### Selecting one of the sheets that contain zirconium by its band gap

This experiment searches 15 sheets that contain zirconium for a band gap of 1.40 eV, allowing 0.06 eV either way. Each candidate is calculated separately with PBEsol, using Quantum ESPRESSO 7.5. Earlier calculations give the mean nearest-neighbour distance for every candidate, as the following table shows.

| candidate | mean nearest-neighbour distance (Å) |
|---|---|
| ZrTiSe4 | 2.5740 |
| ZrCl2 | 2.5746 |
| Zr3ClF5 | 2.2694 |
| Zr2TiMoSe8 | 2.5730 |
| Zr4Se3S5 | 2.5739 |
| ZrHfSn2Se8 | 2.6788 |
| ZrTi3Se4S4 | 2.4619 |
| Zr2TiWSe8 | 2.5715 |
| Zr4TeSe3S4 | 2.5912 |
| Zr3Cl4F2 | 2.3890 |
| Zr3TiSe4S4 | 2.5194 |
| Zr3HfS12 | 2.3335 |
| ZrF2 | 2.2358 |
| Zr2TiTaSe8 | 2.5854 |
| Zr3Cl2F4 | 2.3099 |

Earlier results for sheets that contain zirconium show that those with a larger mean nearest-neighbour distance mostly have a smaller band gap. This guides the choice of the next candidate. We start with ZrTi3Se4S4. Its band gap comes out as 0.00 eV. Because the last result falls short of the target, ZrF2 is taken next for its smaller mean nearest-neighbour distance of 2.2358 Å. Its result is 1.58 eV. The straight line through the two latest results reaches the target at a mean nearest-neighbour distance near 2.2616 Å, so Zr3ClF5, at 2.2694 Å the nearest remaining choice, is calculated next. It gives 1.42 eV. That is within the tolerance, so this is the crystal the search was meant to find.